# A crystal of required ionisation energy, sought among films that contain indium

Among 15 films that contain indium, one is sought whose ionisation energy lies within 0.10 eV of 3.81 eV. The ionisation energy is obtained candidate by candidate from HSE06 calculations in the unnamed plane-wave code. Before these calculations, the structures were relaxed with PBE.

The following table gives, for each candidate, the band gap as found in earlier calculations.

| candidate | crystal structure | film | band gap (eV) |
|---|---|---|---|
| In2AsP(11-20) | R3m | 6.4 Å | 1.2 |
| In4CdAs4S(11-20) | R3m | 6.5 Å | 1.2 |
| Y3In2N5(11-20) | R-3m | 5.2 Å | 0.8 |
| GaIn4As5(100) | Imm2 | 8.6 Å | 1.4 |
| GaIn3N4(010) | Cm | 8.7 Å | 1.4 |
| ScInO3(11-20) | R3c | 5.5 Å | 3.3 |
| InN(10-10) | wurtzite | 9.3 Å | 1.0 |
| ScInN2(110) | P4/mmm | 9.2 Å | 0.8 |
| GaIn4P5(11-20) | R3m | 8.3 Å | 2.0 |
| AlInO3(11-20) | R3c | 5.2 Å | 2.9 |
| InCuO2(11-20) | R-3m | 8.4 Å | 1.3 |
| In2WO6(001) | P4_2/mnm | 4.8 Å | 2.3 |
| YScInN3(11-20) | P3m1 | 8.4 Å | 1.5 |
| AlInCu2O4(11-20) | P-3m1 | 6.2 Å | 1.7 |
| Y2Sc2InN5(100) | C2/m | 14.4 Å | 0.2 |

Among films that contain indium, a larger band gap has mostly gone with a higher ionisation energy in earlier results, and the choice is guided by this.

1. The first candidate is YScInN3(11-20), with an ionisation energy of 3.95 eV.
2. With the result above the target, GaIn4As5(100) follows, having a band gap of 1.4 eV, which is smaller. Its result is 5.33 eV.
3. GaIn4As5(100) does not follow the expected tendency: its result moves away from the target, so factors other than the band gap play a part. With the result above the target, Y2Sc2InN5(100) follows, having a band gap of 0.2 eV, which is smaller. Its result is 3.11 eV.
4. With the result below the target, Y3In2N5(11-20) follows, having a band gap of 0.8 eV, which is larger. Its result is 3.80 eV.

This crystal meets the target within the tolerance and is the one sought, found after four runs.